### The minimum direct gap of Ga2TeSe (P6_3mc) as a function of number of layers

The question here: at what number of layers does the minimum direct gap of Ga2TeSe (P6_3mc) reach 0.67 eV, within 0.04 eV? We answer it with PBE+D3 calculations in VASP. The structures used here had already been relaxed with r2SCAN+D3(BJ). Keep in mind that the runs are limited to 1, 2, 3 and 4 layers.

Our first calculation is at 1 layer, and it gives 1.30 eV. We started at the edge of the range and landed too high. From here the search can only go one way, so we try 2 layers. This gives 0.97 eV. Still short of the target, so we push on to 4 layers, which gives 0.43 eV. Since 2 layers and 4 layers bracket the target, the next run is at 3 layers, between them, and gives 0.69 eV. This is within the tolerance, and no further runs are needed.